The question addressed here is what biaxial strain in the (10-10) plane gives RbSbF6 (R-3) a strain normal to the plane of −0.906 %, to within 0.100 %. Each step is a calculation with PBEsol, carried out in VASP. The available settings are limited to -2.4, -1.2, +1.2 and +2.4 %.

At +1.2 %, the starting point, the result is −0.534 %. It is known that a crystal that is stretched in a plane usually gets thinner across it. As the value at this point was too high, +2.4 % was chosen next and returned −0.961 %. The result at +2.4 %, −0.961 %, is within tolerance. In total, two runs were needed.